### Searching crystals that contain antimony for a target density

Which of 13 crystals that contain antimony has a density of 4.839 g/cm³, within 0.100 g/cm³? The density is calculated with PBE in GPAW for one candidate at a time. Listed below is the mean atomic mass of every candidate, which is known in advance.

```
candidate     structure  mean atomic mass (u)
CuSbTe2             R3m                110.13
AlSbP2            P-4m2                 52.67
Al2InSb3          I-4m2                 89.01
B2SbP             P-4m2                 43.59
BiSb3Te4Se2          Pm                124.26
Sr2InSbN4          C2/m                 58.48
Sn2Sb2Se5            Cm                 97.31
WMoSb2            P-6m2                130.83
Al3Ga3SbAs5        P3m1                 65.54
SrSbP            P4/nmm                 80.12
AlGa3Sb4          P-43m                 90.40
AlSbAs2           P-4m2                 74.65
Ca2Cd2SbAsI2       Fmm2                 94.43
```

For crystals that contain antimony, earlier results indicate that the density is mostly higher where the mean atomic mass is higher. The search uses this as a guide.

For Sr2InSbN4, the first candidate, the result is 6.539 g/cm³. Since the result is too high, the next candidate has a lower mean atomic mass. This is B2SbP, at 43.59 u, and it gives 4.908 g/cm³. Since this is within the tolerance of the target value, this crystal is the one that was looked for, found after two runs.